The aim of this search is to find the strain along [0001] under uniaxial stress at which the mean nearest-neighbour distance of AlInCu2O4 (P-6m2) reaches 1.904 Å, within 0.002 Å. Each run is a PBEsol calculation in VASP 6.6.1. The set of settings for which runs can be carried out is fixed to -1, 0, +1 and +2 %.

The search starts at 0 %, where the result is 1.894 Å. The current result is too low. Since stretching a crystal usually moves its atoms apart, the next setting is chosen on the side that corrects this, which is +1 %. It gives 1.904 Å. That is close enough to the target of 1.904 Å, and the search stops after two runs.